Which of 11 films with (010) faces that contain selenium has a surface energy of 0.24 J/m², within 0.01 J/m²? The candidates were calculated one at a time with PBEsol in Quantum ESPRESSO to answer this.

Previous calculations supply the mean nearest-neighbour distance for all candidates, listed in the table that follows.

```
candidate         crystal structure    film  mean nearest-neighbour distance (Å)
MgZn2Se3(010)                  Imm2  12.2 Å                                 2.43
Bi3SbTe4Se2(010)                 Cm   8.6 Å                                 2.80
Sc2GeTe2Se2(010)               Imm2   5.7 Å                                 2.65
MgZn2Te2Se(010)                Imm2   8.6 Å                                 2.54
Zn2Cd2TeSe3(010)                 Cm  10.5 Å                                 2.49
ZnCd2SeS2(010)                 Imm2   6.1 Å                                 2.39
PdSe2(010)                     Pa-3   6.3 Å                                 2.46
Cd3SeS2(010)                   Imm2   6.3 Å                                 2.49
ZnCd3Se4(010)                    Cm   4.2 Å                                 2.47
V2CoSe4(010)                   C2/m   8.3 Å                                 2.34
Pb5SeS4(010)                   Immm  11.9 Å                                 2.76
```

For films with (010) faces that contain selenium, previous results indicate that the surface energy is mostly lower when the mean nearest-neighbour distance is larger, and the search made use of this.

1. The first candidate is ZnCd3Se4(010), whose surface energy comes out as 0.27 J/m².
2. The value is too high, which points to a crystal with a larger mean nearest-neighbour distance, and Zn2Cd2TeSe3(010), whose mean nearest-neighbour distance is 2.49 Å, yields 0.24 J/m².

This is the crystal that was sought, and the search ends here.